Which of these 11 films that contain ruthenium has a maximum atomic spin moment of 2.39 μB, within 0.09 μB? We calculate the maximum atomic spin moment one candidate at a time, using r2SCAN in the unnamed code. The input structures had already been relaxed using PBEsol.

The table lists the density of states near the Fermi level for each candidate, from earlier calculations.

| candidate | crystal structure | film | DOS within 0.2 eV of the Fermi level (states/eV per atom) |
|---|---|---|---|
| Fe2NiRu(110) | P4/mmm | 6.3 Å | 0.9 |
| CoRu2Sn(110) | Heusler | 6.5 Å | 0.8 |
| CuRu3(111) | Cu3Au type | 4.3 Å | 0.8 |
| Ta2CoRu(110) | P4/mmm | 6.4 Å | 0.6 |
| Co3Ru3Si3Ge2Sn(100) | – | 14 Å, Sn at the surface | 0.4 |
| Al6Co4Ni5Ru5(110) | – | 10 Å, Co at the surface | 0.6 |
| Mn5Fe3Ru2B10(100) | – | 7 Å, Ru at the surface | 0.4 |
| Ti2Ru2SO7(010) | – | 13 Å, S at the surface | 0.5 |
| TiRuO4(010) | – | 13 Å, O at the surface | 0.3 |
| MnCo3Ru2(001) | – | 12 Å, Mn at the surface | 1.0 |
| FeCoRu(010) | – | 8 Å, Ru at the surface | 0.9 |

Earlier results for films that contain ruthenium show that a higher density of states near the Fermi level mostly goes with a larger maximum atomic spin moment. This guides the choice.

Al6Co4Ni5Ru5(110) is calculated first and gives 2.17 μB. Below target. Next candidate: CoRu2Sn(110), whose density of states near the Fermi level is higher at 0.8 states/eV per atom. Result: 2.41 μB. At 2.41 μB, CoRu2Sn(110) is close enough to 2.39 μB. The search ends after two runs.